# Tuning the volume per atom of Ga3PN2 (P3m1) through the biaxial strain in the (0001) plane

The question addressed by these PET-OMAD-S calculations in UPET 0.3.1 is at which biaxial strain in the (0001) plane the volume per atom of Ga3PN2 (P3m1) equals 14.2 Å³, within a tolerance of 0.1 Å³. Only the settings -1.2, 0, +1.2 and +2.4 % were available for the runs.

At -1.2 %, the first calculation gives a value of 13.7 Å³.

At this point the result is too low. It is known that stretching a crystal usually gives it more volume. This points the search toward +1.2 %, where the value is 14.2 Å³. Since this falls within the tolerance, the search is finished.